The task is to determine at which pressure the minimum direct gap of KCaZrTaO6 (F-43m) comes to 2.82 eV within 0.01 eV. Each run is a PBE calculation in VASP. Before these calculations, the structures were relaxed with r2SCAN, a different method. We are restricted to the settings 0, 2, 4, 6 and 8 GPa, and no other runs can be performed.

We begin at 0 GPa and obtain 2.76 eV.

The first run sat at the very edge of the available settings, and its value came out too low. That leaves only one direction in which to move, so the next run uses 4 GPa. The result is 2.80 eV.

If the last two results are joined by a straight line, the target falls at about 6.0 GPa. We calculate at 6 GPa, the available setting nearest to it, and get 2.82 eV.

The result is within the tolerance of the target, so we stop here, having made three runs.